The question is which of 10 crystals with the rock-salt structure has a lattice parameter a of 6.0773 Å, within 0.0500 Å. I calculated candidates one at a time using HSE06 in VASP 6.6.1.

Known mean atomic mass of the candidates:

| candidate | mean atomic mass (u) |
|---|---|
| PbS | 119.63 |
| ScSe | 61.96 |
| BaO | 76.66 |
| HgTe | 164.09 |
| TlCl | 119.91 |
| AlTe | 77.29 |
| YN | 51.46 |
| YO | 52.45 |
| CdTe | 120.00 |
| BeO | 12.51 |

Earlier results for crystals with the rock-salt structure show that those with a higher mean atomic mass mostly have a larger lattice parameter a. I used this to guide the choice.

1. I began with BaO and got 5.5299 Å.
2. Below the target, so I went to a higher mean atomic mass. PbS (119.63 u) gives 5.9665 Å.
3. The linear estimate from the last two points gives a mean atomic mass of about 130.53 u. Of the remaining crystals, CdTe comes closest at 120.00 u, with 6.0739 Å.

This crystal is the match, and the search is finished after three runs.